**Target mean nearest-neighbour distance of ScVO4 (I4_1/amd) and the corresponding biaxial strain in the (110) plane**

We require the biaxial strain in the (110) plane that brings the mean nearest-neighbour distance of ScVO4 (I4_1/amd) to 1.7665 Å (tolerance 0.0007 Å). Runs were made with Quantum ESPRESSO 7.5 at the PBEsol level. Runs are limited to -3, -1.5, 0, +1.5 and +3 %, and no intermediate settings are available.

The first run, at 0 %, gives 1.7731 Å.

Because stretching a crystal usually moves its atoms apart, a value that is too high points towards -3 %. That setting is run next and yields 1.7662 Å.

That is close enough to the target, and the search stops at this point.

Interpolated between runs, the setting for exactly 1.7665 Å is approximately -2.87 %.